**Which biaxial strain in the (10-10) plane gives ZnS (P6_3mc) the volume per atom we want?**

Calculations with MACE-MPA-0, run in MACE, are used here to find the biaxial strain in the (10-10) plane that brings the volume per atom of ZnS (P6_3mc) to 19.65 Å³ within 0.04 Å³. The calculations can only be run at a fixed set of settings: -3.6, -2.4, -1.2 and 0 %.

A first calculation is made at 0 %. It returns 20.22 Å³. It is well established that stretching a crystal usually gives it more volume. Given that the current value is too high, -1.2 % is the natural next choice, and it yields 19.94 Å³. Going by a straight line through the last two runs, the target should be near -2.4 %. The nearest setting, -2.4 %, produces 19.67 Å³. This lands close enough to the target of 19.65 Å³, and the search stops there.

Laid out in order, the runs described above look like this.

| strain (%) | volume per atom (Å³) |
|---|---|
| 0 | 20.22 |
| -1.2 | 19.94 |
| -2.4 | 19.67 |